Target: a maximum zone-centre phonon frequency without LO shift of 134.9 cm⁻¹ (tolerance 0.5 cm⁻¹) for Au5Sn (R32), to be reached by adjusting the strain along [0001] under uniaxial stress. Method PBEsol, code unnamed. The choice of setting is restricted to -0.75, 0, +0.75 and +1.5 %.

At -0.75 %, the result is 144.9 cm⁻¹.

The value from the first run, taken at a range limit, exceeds the target. The search continues on the one open side with 0 %, which gives 141.6 cm⁻¹.

From the last two runs, a linear estimate gives roughly +1.52 %. The closest setting that can be used is +1.5 %. It yields 134.7 cm⁻¹.

That meets the target of 134.9 cm⁻¹. Search complete.

The table lists every run above in the order of execution.

| strain (%) | max. phonon at Γ, no LO shift (cm⁻¹) |
|---|---|
| -0.75 | 144.9 |
| 0 | 141.6 |
| 1.5 | 134.7 |